**Adjustment of biaxial strain in the (010) plane to reach a target in-plane stress in Cu5AgPt2 (Cmmm)**

The search concerns Cu5AgPt2 (Cmmm) and asks which biaxial strain in the (010) plane brings its in-plane stress to 0.48 GPa, within 0.10 GPa. The answer is obtained from EAM calculations in LAMMPS. Calculations are available only at -1.5, -0.75, +0.75 and +1.5 %.

Starting at -0.75 %, the calculation gives -0.78 GPa. Because more stretching needs more tensile stress, a value that is too low points to +0.75 % as the next setting. This run gives 0.51 GPa. This satisfies the tolerance. The search therefore ends, having required two runs in total.